Finding the biaxial strain in the (001) plane that gives Ca2GeO4 (I4/mmm) a wanted minimum direct gap

At which biaxial strain in the (001) plane does the minimum direct gap of Ca2GeO4 (I4/mmm) reach 4.283 eV, within 0.020 eV? This is answered with r2SCAN calculations in VASP. Possible runs are restricted to the settings -1.5, -0.75, 0, +0.75 and +1.5 %.

Run 1 is at −0.75 %. It gives 4.519 eV.

This is too high, and one run does not show which way to go, so a second run is made at −1.5 %. It gives 4.601 eV.

The linear estimate from the last two runs is about +1.41 %. The nearest setting that can be used is +1.5 %. It gives 4.283 eV.

This is within the tolerance, so the search stops here.